For GaP (zinc blende), a minimum direct gap of 2.36 eV is wanted, within 0.01 eV. The shear strain between [001] and [110] that gives it is found from r2SCAN calculations in the unnamed code. Runs are possible only at 0, +1.5, +3 and +4.5 %.

The search is started at +3 %. The result is 2.20 eV.

The value is too low. Which way to go cannot be told from one run. A second run at +1.5 % gives 2.29 eV.

By a linear estimate, about +0.3 % is needed. This is rounded to 0 %. There, 2.36 eV is obtained.

With this, the tolerance is met after three runs. No further runs are made.